# Finding a crystal with a given mean nearest-neighbour distance among crystals of space group P-43m

The aim is to find a crystal among 9 crystals of space group P-43m whose mean nearest-neighbour distance is 2.5201 Å, accurate to 0.0100 Å. Candidates are run one at a time with MACE-MPA-0 in MACE 0.3.16. For every candidate, the mean atomic mass is known in advance and is listed below.

| candidate | mean atomic mass (u) |
|---|---|
| Li4ZnCd3As4 | 61 |
| Si3Ge4Sn | 62 |
| Ga4PN3 | 44 |
| Ga4Sb3P | 84 |
| Ge7Sn | 78 |
| Si3Ge5 | 56 |
| V4GaNi4Si3 | 49 |
| SnPb4C3 | 123 |
| Ca3ZnO4 | 31 |

For crystals of space group P-43m, previous results suggest that the mean nearest-neighbour distance is usually larger when the mean atomic mass is higher. This steers the search.

1. For Ga4PN3, the first candidate, the calculated mean nearest-neighbour distance is 2.0560 Å.
2. The value falls short of the target, which points to a higher mean atomic mass. The next candidate is Ga4Sb3P, with 84 u, giving 2.5135 Å.

The result meets the target of 2.5201 Å, so this is the crystal we wanted.